# Searching crystals of three elements for a wanted transverse speed of sound

The goal is a transverse speed of sound of 1.95 km/s, within 0.05 km/s. The candidates are 14 crystals of three elements. We compute them one by one using Stillinger-Weber in LAMMPS 22 Jul 2025. Earlier calculations already give the mean nearest-neighbour distance for each candidate. The table shows them.

<table>
<tr><th>candidate</th><th>mean nearest-neighbour distance (Å)</th></tr>
<tr><td>Zn4Te3S (Pmm2)</td><td>2.5044</td></tr>
<tr><td>Zn4HgTe5 (I-4)</td><td>2.6570</td></tr>
<tr><td>Cd2SeS (R3m)</td><td>2.5503</td></tr>
<tr><td>ZnCdSe2 (Pmc2_1)</td><td>2.4986</td></tr>
<tr><td>CdHgS2 (Pmn2_1)</td><td>2.5293</td></tr>
<tr><td>CdZnS2 (R3m)</td><td>2.3856</td></tr>
<tr><td>ZnCdTe2 (R3m)</td><td>2.6805</td></tr>
<tr><td>Hg5SeS4 (I-4m2)</td><td>2.5480</td></tr>
<tr><td>Hg3SeS2 (P31m)</td><td>2.5503</td></tr>
<tr><td>Zn3SeS2 (Imm2)</td><td>2.3745</td></tr>
<tr><td>Hg4SeS3 (Pmm2)</td><td>2.5484</td></tr>
<tr><td>Hg7Se2S5 (I-4m2)</td><td>2.5533</td></tr>
<tr><td>ZnHg3Te4 (Cm)</td><td>2.7204</td></tr>
<tr><td>Hg4TeS3 (P-4m2)</td><td>2.5731</td></tr>
</table>

Earlier results give us a hint for crystals of three elements. Those with a larger mean nearest-neighbour distance mostly have a lower transverse speed of sound. We let this guide the choice. First up is Hg3SeS2, which gives 1.68 km/s. We fell short. So we pick ZnCdSe2, which has a smaller mean nearest-neighbour distance of 2.4986 Å. The result is 2.31 km/s. A linear estimate from the last two points says the mean nearest-neighbour distance should be about 2.5281 Å. The closest remaining candidate is CdHgS2, with 2.5293 Å. Its result is 2.27 km/s. Above target. We go to Hg4SeS3, with its larger mean nearest-neighbour distance of 2.5484 Å, and get 1.70 km/s. Below target. We go to Hg5SeS4, with its smaller mean nearest-neighbour distance of 2.5480 Å, and get 1.71 km/s. Here is where the search ends. The results so far, together with the rule we searched by, put the wanted crystal at a mean nearest-neighbour distance between 2.5293 Å and 2.5480 Å. None of the untried candidates falls in that window. The closest we got was Hg5SeS4, at 1.71 km/s. That took five runs in total.